### Setting the biaxial strain in the (111) plane for a target Fermi velocity in FeO (rock salt)

The task is to find the biaxial strain in the (111) plane at which FeO (rock salt) has a Fermi velocity of 3.17 ×10⁵ m/s, within 0.01 ×10⁵ m/s. Calculations with r2SCAN, run in VASP, provide the answer. The available runs cover 0, +0.8, +1.6 and +2.4 % and nothing in between.

We start at 0 % and obtain 3.25 ×10⁵ m/s.

An extreme setting was tried first, and the result was too high. The settings on the far side of it do not exist, so the search turns to +0.8 %. This run gives 3.18 ×10⁵ m/s. With the target reached within the tolerance, no further runs are needed. In total the search took two runs.